## The minimum direct gap of crystals of three elements: a targeted search

Which of 10 crystals of three elements has a minimum direct gap of 1.411 eV, within 0.200 eV? We answer this by calculating one candidate at a time with SCAN in VASP. The crystal structures had been relaxed with PBE before these calculations. For every candidate, the mean atomic mass is known beforehand. It is given in the following table.

```
candidate,mean atomic mass (u)
SiCO4 (P2_1),17.3
LaScO3 (C2/m),46.4
Pb2TeSe (R-3m),155.2
SrHfO3 (Imma),62.8
Au2PbS3 (Cc),116.2
YGaSb2 (P3m1),100.5
MgZnTe2 (P-4m2),86.2
Zr2GeO6 (P-3m1),39.0
BiSbS3 (Pmc2_1),85.4
InAgS2 (R-3m),71.7
```

For crystals of three elements, earlier results indicate that the minimum direct gap is mostly smaller when the mean atomic mass is higher. The next candidate is chosen with this in mind.

The first candidate is Au2PbS3. Its minimum direct gap comes out as 0.415 eV. We are below the target and go to a lower mean atomic mass: the calculation for YGaSb2, with a mean atomic mass of 100.5 u, yields 0.311 eV. The result for YGaSb2 moved away from the target, against the rule of thumb. So the mean atomic mass is not all that counts. We continue the search. Since we are below the target, we move to a lower mean atomic mass. BiSbS3, at 85.4 u, gives 1.436 eV. This value matches the target of 1.411 eV, so the crystal is the one sought, and we stop here.